### Searching crystals of three elements for a chosen minimum direct gap

We look for a minimum direct gap of 0.55 eV, within 0.07 eV, among 8 crystals of three elements. Each candidate is calculated separately. The method is revPBE+D3(BJ), the program SIESTA 5.4.2. We did not relax the structures again. They had been relaxed with PBE before.

For each candidate we already know the mean atomic mass:

| candidate | mean atomic mass (u) |
|---|---|
| Lu4S3O3 (Cm) | 84.41 |
| La2CdS4 (I-42d) | 74.07 |
| Ge3SnO8 (P3m1) | 38.72 |
| SnC3O8 (P3m1) | 23.56 |
| La2CdSe4 (I-42d) | 100.87 |
| Si3SnO8 (P3m1) | 27.58 |
| La2CdTe4 (I-42d) | 128.66 |
| ZnSiN2 (R-3m) | 30.37 |

The mean atomic mass helps us here. In earlier results for crystals of three elements, crystals with a higher mean atomic mass mostly had a smaller minimum direct gap.

We start with La2CdSe4. The result is 1.18 eV.

This lies above the target. So we move to a higher mean atomic mass. La2CdTe4 has 128.66 u and gives 0.58 eV.

So this is the crystal we were looking for.